Selecting from crystals of space group Cm that contain sulfur by heat capacity at 300 K

Among 11 crystals of space group Cm that contain sulfur, one with a heat capacity at 300 K within 0.1 J/(K·mol of atoms) of 23.6 J/(K·mol of atoms) is sought. Calculations with PBEsol in VASP are run for one candidate at a time.

The table below lists the mean nearest-neighbour distance of each candidate, taken from earlier calculations.

```json
[
  {"candidate": "Cd4Te3S", "mean nearest-neighbour distance (Å)": 2.67},
  {"candidate": "Na2In2SeS3", "mean nearest-neighbour distance (Å)": 2.70},
  {"candidate": "CdHg3S4", "mean nearest-neighbour distance (Å)": 2.54},
  {"candidate": "Cd4SeS3", "mean nearest-neighbour distance (Å)": 2.54},
  {"candidate": "Cd2SeS", "mean nearest-neighbour distance (Å)": 2.56},
  {"candidate": "Na2In2Se3S", "mean nearest-neighbour distance (Å)": 2.76},
  {"candidate": "Y2Tl2Te3S", "mean nearest-neighbour distance (Å)": 2.99},
  {"candidate": "Cd4Se3S", "mean nearest-neighbour distance (Å)": 2.58},
  {"candidate": "CdHgS2", "mean nearest-neighbour distance (Å)": 2.53},
  {"candidate": "Cd3HgS4", "mean nearest-neighbour distance (Å)": 2.53},
  {"candidate": "Cd4TeS3", "mean nearest-neighbour distance (Å)": 2.56}
]
```

Within crystals of space group Cm that contain sulfur, earlier results point to a higher heat capacity at 300 K for those with a larger mean nearest-neighbour distance, in most cases. This serves as a guide in the search.

First in line is Cd4Se3S, with a heat capacity at 300 K of 23.9 J/(K·mol of atoms).

The result exceeds the target. Moving to a smaller mean nearest-neighbour distance, the next candidate is CdHgS2 (2.53 Å), which gives 23.3 J/(K·mol of atoms).

Since the value is below the target, a candidate with a larger mean nearest-neighbour distance is chosen: Cd2SeS, at 2.56 Å. Its result is 23.7 J/(K·mol of atoms).

With this result, the search has found its crystal.